The density of Hg2TeS (P3m1) should come to 7.717 g/cm³, within 0.007 g/cm³. The question is which biaxial strain in the (0001) plane achieves this, and WC calculations in GPAW settle it. Runs were possible at a fixed set of values, namely -0.5, 0, +0.5 and +1 %.

The search begins at 0 %, which gives 7.757 g/cm³. The result is too high. Basic physics says that stretching a crystal usually lowers its density. This makes +0.5 % the sensible next setting. It returns 7.713 g/cm³. This result is close enough to the target of 7.717 g/cm³. The search is over after two runs.